For GaBPN (P3m1), the biaxial strain in the (0001) plane was sought at which the density equals 4.57 g/cm³, within 0.02 g/cm³. The answer was obtained from PBEsol calculations in Quantum ESPRESSO. Only -3, -1.5, 0, +1.5 and +3 % are available as settings for these runs.

The search was started at 0 %, where 4.45 g/cm³ was obtained. The run so far gave a value that is too low, and stretching a crystal usually lowers its density. This points towards −1.5 %, which was run next and gave 4.57 g/cm³. This lies within the tolerance, and the search was stopped after two runs.